# Finding the strain along [0001] under uniaxial stress that gives MgZn3O4 (P3m1) a chosen band gap

The aim here is to find the strain along [0001] under uniaxial stress that gives MgZn3O4 (P3m1) a band gap of 1.051 eV, within 0.008 eV. All runs use PBEsol, in VASP. The available runs are limited to 0, +1.5, +3 and +4.5 %.

Starting at 0 %, the value is 1.105 eV.

Too high a result at the end of the range leaves only one direction open. The first run gave such a result. The next run therefore uses +1.5 %. It yields 1.072 eV.

A straight line through the last two points crosses the target at about +2.5 %. The run at +3 %, the nearest setting, gives 1.033 eV.

The settings +1.5 % and +3 % are neighbours. The target of 1.051 eV lies between their results. Neither result is within the tolerance. The closest is +3 %, with 1.033 eV. A straight line between the two results reaches the target at about +2.3 %.

All runs described above are collected in the following table. They appear in the order of calculation.

| strain (%) | band gap (eV) |
|---|---|
| 0 | 1.105 |
| 1.5 | 1.072 |
| 3 | 1.033 |